Question: which of 15 crystals that contain tin reaches a transverse speed of sound of 1.82 km/s, to within 0.10 km/s? Candidates are run one after another with PBEsol in the unnamed plane-wave code.

Here is the mean nearest-neighbour distance for each candidate, taken from earlier calculations.

```
candidate	structure	mean nearest-neighbour distance (Å)
Mg2PtSn	P6_3/mmc	2.702
Cu3Sn	P6_3/mmc	2.601
Si4SnC	P1	2.028
FeRu5Sn6	C2/m	2.651
KSnSb	P6_3mc	3.104
ZnAg2SnS4	I-4	2.382
Nb3SnPb2O9	P-3m1	2.180
Mg2SnS3	P-3m1	2.659
K2GeSnSb2	P3m1	3.040
Ge5SnN8	R-3m	1.945
Ba2Sn3O8	C2/m	2.146
GeSn3S8	C2	2.333
CdSnAsP	Cc	2.553
ZrGe2SnO8	P-1	1.913
SiGeSn2O8	I-4m2	1.761
```

Earlier results for crystals that contain tin show that those with a larger mean nearest-neighbour distance mostly have a lower transverse speed of sound. This helps decide which candidate to try next.

1. We start with Ge5SnN8, which gives 4.74 km/s.
2. Too high. We move to a larger mean nearest-neighbour distance and try KSnSb (3.104 Å), which gives 1.77 km/s.

That matches the target of 1.82 km/s, so the search ends here.